**Pressure required for a target lattice parameter c in YAlO3 (P3m1)**

Which pressure brings the lattice parameter c of YAlO3 (P3m1) to 5.9475 Å, within 0.0100 Å? vdW-DF-cx calculations in SIESTA 5.4.2 are made at several settings to find out. The available settings are limited to 0, 2, 4 and 6 GPa.

The run at 0 GPa comes first and gives 6.0376 Å.

So far the value was too high. The next setting, 2 GPa, lies on the side indicated by the fact that pressure usually shortens the lattice parameters. Its result was 5.9449 Å.

This lies within the tolerance of the target, so the search ends.

By interpolation, the value of exactly 5.9475 Å corresponds to about 1.94 GPa.